### Search over thickness of a film with (11-20) faces for a chosen electron affinity in MgO (P6_3/mmc)

Aim: find the thickness of a film with (11-20) faces at which MgO (P6_3/mmc) has an electron affinity of 2.017 eV, within 0.008 eV. Calculations with HSE06@PBE in GPAW. The crystal structures were relaxed beforehand with PBEsol. Available settings for the runs: 5.2, 7, 8.7 and 10.5 Å. No other values can be run.

Starting at 10.5 Å, the result is 1.930 eV. The starting setting was the end of the available range, and its value was too low. The search can move in one direction only. Next: 8.7 Å, giving 1.960 eV. The step was in the right direction but fell short. At 7 Å the result is 2.017 eV. That meets the target 2.017 eV within tolerance. Search stopped after three runs.